The band gap of GeI3 (R-3) should come to 4.092 eV (tolerance 0.020 eV). The biaxial strain in the (10-10) plane is varied, and each setting is calculated with evGW0@r2SCAN in VASP 6.6.1. Structures used here were first relaxed at the HSE06+D3 level. The available settings are -3, -1.5, 0 and +3 %, and no others can be run.

First run at −3 %: 3.988 eV. With the first run at the end of the range and the result too low, the search can only go one way. 0 % comes next and gives 4.181 eV. Drawing a straight line through the two latest results points to roughly −1.4 %. At −1.5 %, the nearest setting, the value is 4.089 eV. This meets the target of 4.092 eV. Search ends.